The aim here is to find the biaxial strain in the (001) plane at which VW3 (Cmmm) has a density of 16.159 g/cm³, within 0.020 g/cm³. The density was calculated with PET-MAD-S 1.6 in UPET 0.3.1. Runs could be performed only at -1, -0.5, 0, +0.5 and +1 %.

The search begins at 0 %, with a result of 16.268 g/cm³. At this point the value is too high. It is known that stretching a crystal usually lowers its density. Following this, we chose +0.5 %, which gives 16.171 g/cm³. That result lies within the tolerance, so the search stops after two runs.